### BiSbO4 (Cmmm): choice of pressure for a target maximum zone-centre phonon frequency without LO shift

Question: which pressure brings the maximum zone-centre phonon frequency without LO shift of BiSbO4 (Cmmm) to 713.96 cm⁻¹, within 5.00 cm⁻¹? Method: PBE in Quantum ESPRESSO 7.5. The choice of setting is limited to 0, 4, 8 and 12 GPa.

At 0 GPa, the first result is 653.98 cm⁻¹.

An extreme setting was tried first. The value it gave was too low. Only one direction is left open. With 8 GPa, the value is 705.37 cm⁻¹.

Not far enough yet. The next setting is 12 GPa, further in the same direction. It gives 727.97 cm⁻¹.

Between 8 GPa and 12 GPa there is no further setting. The target of 713.96 cm⁻¹ lies between their two results. Each misses it by more than the tolerance. The closer is 8 GPa, giving 705.37 cm⁻¹. A linear estimate places the target near 9.5 GPa.

The following table collects the runs discussed above, from first to last.

| pressure (GPa) | max. phonon at Γ, no LO shift (cm⁻¹) |
|---|---|
| 0 | 653.98 |
| 8 | 705.37 |
| 12 | 727.97 |